Calculations with SevenNet-l3i5 (SevenNet) were used to establish which biaxial strain in the (11-20) plane brings the strain normal to the plane of Al5GaN6 (P31m) to 1.43 %, with a tolerance of 0.10 %. Runs are restricted to -2, -1, +1 and +2 %.

The search begins at -1 %, where the result is 0.67 %. Given that a crystal that is stretched in a plane usually gets thinner across it, and that the value so far is too low, the next setting is -2 %. It gives 1.38 %. Since this is within the tolerance, no further runs are needed, and the search is complete after two runs.